This section asks which biaxial strain in the (11-20) plane gives Al2GaP3 (P3m1) a band gap of 1.848 eV, within 0.010 eV, and answers it with r2SCAN calculations in VASP. All structures used here had first been relaxed with PBEsol. Calculations can be done at -1.5, -1, -0.5 and 0 % and at no other setting.

The first run, at 0 %, gives 1.869 eV. A value that is too high at the outermost setting leaves a single direction open. The search therefore continues with -0.5 % and obtains 1.814 eV. The search ends without a setting within the tolerance. Between -0.5 % and 0 %, which are adjacent, the result crosses 1.848 eV, and 0 % comes closest with 1.869 eV. Interpolating linearly between them gives roughly -0.19 %.